For Si3Ge (R3m), we look for the thickness of a hydrogen-capped film with (11-20) faces at which the ionisation energy comes to 4.82 eV within 0.03 eV. All runs use r2SCAN and are done in VASP. Runs can be done at 3.9, 7.8, 11.6 and 15.5 Å, but not at any setting in between or beyond.

At 11.6 Å, the first result is 4.70 eV.

We are below the target, and with only one run we cannot say which way to go. Trying 3.9 Å gives 5.21 eV.

Since the results at 3.9 Å and 11.6 Å bracket the target, we try 7.8 Å, which lies between them, and get 4.80 eV.

That falls close enough to 4.82 eV, and the search is done.